### Matching a wanted band gap within a set of crystals that contain nitrogen

Among 13 crystals that contain nitrogen, a crystal with a band gap of 3.123 eV, within 0.100 eV, is sought. The candidates are calculated individually with HSE06 in VASP. The crystal structures had been relaxed beforehand with PBE. The table below gives the known mean atomic mass for every candidate.

\begin{tabular}{lrr}
\hline
candidate & structure & mean atomic mass (u) \\
\hline
Sc7InN8 & P2/m & 33.8 \\
ScGaN2 & Pna2\_1 & 35.7 \\
TaNbN2 & Pc & 75.5 \\
HfMo3N4 & Cmmm & 65.3 \\
Sc8AlInN10 & P-1 & 32.1 \\
B3Sb2N & P3m1 & 48.3 \\
In2SbN & P3m1 & 91.4 \\
HfTi3N4 & Cmmm & 47.3 \\
TaNb4C2N3 & P-6m2 & 61.9 \\
AlGa2SbN2 & P3m1 & 52.7 \\
ScAlBN3 & P3m1 & 20.8 \\
Ge3N4 & Fd-3m & 39.1 \\
ScN & zinc blende & 29.5 \\
\hline
\end{tabular}

Earlier results for crystals that contain nitrogen show that those with a higher mean atomic mass mostly have a smaller band gap. This relation guides the choice of the next candidate. The first candidate is TaNb4C2N3, with a band gap of 0.000 eV. The result is too low, so a crystal with a lower mean atomic mass is taken next: ScAlBN3, with a mean atomic mass of 20.8 u. It gives 3.445 eV. From the last two results, a straight line indicates a mean atomic mass of roughly 24.6 u. ScN, whose mean atomic mass of 29.5 u is nearest among those left, gives 3.631 eV. The value for ScN runs counter to the rule of thumb, moving away from the target. Mean atomic mass is therefore not the sole guide, and further candidates are considered. Being too high, the last result points to a higher mean atomic mass. ScGaN2, with 35.7 u, is calculated next and gives 4.437 eV. ScGaN2 does not follow the expected trend: its result lies further from the target. This shows that mean atomic mass is not all that counts. The search continues. Being too high, the last result points to a higher mean atomic mass. AlGa2SbN2, with 52.7 u, is calculated next and gives 0.000 eV. The straight line through the two most recent results reaches the target near a mean atomic mass of 40.7 u. Ge3N4, with 39.1 u, is the closest candidate left. Its result is 3.187 eV. With this result inside the tolerance, the crystal is identified and the search stops.